For Si (diamond), the biaxial strain in the (001) plane is changed until the volume per atom is 20.076 Å³, within 0.030 Å³. All runs are done with PBEsol in VASP 6.6.1. Only the values -2.25, -1.5, -0.75 and 0 % can be sampled in the calculations.

We start at −2.25 %. The result is 19.519 Å³. The value is too low at this point. We moved to −0.75 %, since stretching a crystal usually gives it more volume. The new value is 19.889 Å³. A linear estimate from the last two runs puts the target near +0.01 %. The closest setting is 0 %. It gives 20.071 Å³. The value is within the tolerance. No further runs are needed. The search took three runs.